This workflow searches 16 crystals of three elements for a formation energy of -3.235 eV/atom, accepting results within 0.100 eV/atom. Each candidate is calculated in turn with PBEsol in VASP. Each candidate's mean nearest-neighbour distance has already been calculated. The values are summarised in the table below.

| candidate | mean nearest-neighbour distance (Å) |
|---|---|
| Rb2SnBr6 (Fm-3m) | 2.871 |
| MgTiO3 (cubic perovskite) | 2.058 |
| GaBiO3 (P6_3/mmc) | 2.017 |
| GaIn3N4 (P2/m) | 2.237 |
| Ga4As3P (Amm2) | 2.405 |
| Ti2CuAu (P4mm) | 2.660 |
| TiSeS (Cm) | 2.429 |
| AlCuRu (half-Heusler) | 2.429 |
| CoNiSi4 (I4_1/amd) | 2.302 |
| YSc2N3 (C2/c) | 2.254 |
| ScNiBi (half-Heusler) | 2.670 |
| Ti3Ta2Al11 (P4mm) | 2.750 |
| NiWP2 (P-3m1) | 2.318 |
| Hg3SeS2 (I-4m2) | 2.573 |
| HfSnO4 (P4/mmm) | 2.187 |
| Sc3TiO6 (P-62m) | 1.954 |

In earlier results for crystals of three elements, crystals whose mean nearest-neighbour distance is larger mostly have a formation energy that is higher as well. This trend steers the search.

1. The calculation for Hg3SeS2, the first candidate, yields a formation energy of -0.179 eV/atom.
2. As the value exceeds the target, a crystal with a smaller mean nearest-neighbour distance is chosen next. This is Sc3TiO6, at 1.954 Å, and the result is -3.239 eV/atom.

This crystal meets the target of -3.235 eV/atom, which concludes the search after two runs.